The pressure at which the mean nearest-neighbour distance of ZrTiO4 (R-3m) reaches 2.0648 Å, within 0.0010 Å, is determined from calculations with PBEsol in VASP 6.6.1. The settings accessible to the calculations are restricted to 0, 3, 6 and 9 GPa.

The first calculation, at 0 GPa, gives 2.0878 Å. Because pressure usually brings the atoms closer together, and the current value is too high, the search was moved to 6 GPa. There, 2.0718 Å was obtained.

The last two runs define a straight line that meets the target near 8.6 GPa. The closest setting that can be used is 9 GPa, which gives 2.0643 Å. Since the deviation from 2.0648 Å is within the tolerance, this setting was accepted and the search was terminated after three runs.